The task: find the pressure at which ScAlO3 (R32) has a lattice parameter a of 5.1236 Å, to within 0.0030 Å. Each run is a revPBE calculation in SIESTA. The choice is limited to 0, 2, 4 and 8 GPa, the only settings at which runs can be made.

A first run at 0 GPa gives 5.1387 Å. The value is too high. Since pressure usually shortens the lattice parameters, the next setting to try is 4 GPa, which gives 5.1080 Å.

A linear estimate from the last two runs points to about 2.0 GPa, so we run at 2 GPa, the closest setting, and get 5.1229 Å. This is within the tolerance, so the search stops here.